Starting from 10 crystals that contain phosphorus, candidates were calculated one by one with PBEsol in VASP 6.6.1 to find one with a bulk modulus of 166.33 GPa, within 4.00 GPa.

The table below lists the mean nearest-neighbour distance of the candidates, taken from earlier calculations.

```
candidate         mean nearest-neighbour distance (Å)
AgSi2P3 (Imm2)                                 2.2614
Al3GaSb3P (Cm)                                 2.5193
NaPN2 (I-42d)                                  1.8328
GaIn3SbP3 (Amm2)                               2.4862
AlBPN (Pmc2_1)                                 1.7742
In2CdSnAsP3 (Cm)                               2.5424
ZnGeAsP (P3m1)                                 2.3464
Al2GaIn2P5 (R3m)                               2.3928
GaBP2 (R3m)                                    2.0682
BPC2 (P222_1)                                  1.7001
```

For crystals that contain phosphorus, earlier results indicated that the bulk modulus is mostly lower where the mean nearest-neighbour distance is larger. This was used to pick candidates.

First, BPC2 was calculated, giving 262.98 GPa. To bring the value down, a larger mean nearest-neighbour distance was needed. GaBP2, with a mean nearest-neighbour distance of 2.0682 Å, came next and gave 111.42 GPa. This was too low, so a crystal with a smaller mean nearest-neighbour distance came next: AlBPN, with a mean nearest-neighbour distance of 1.7742 Å. It gave 168.38 GPa. The value was within the tolerance, so this crystal was taken as the result of the search.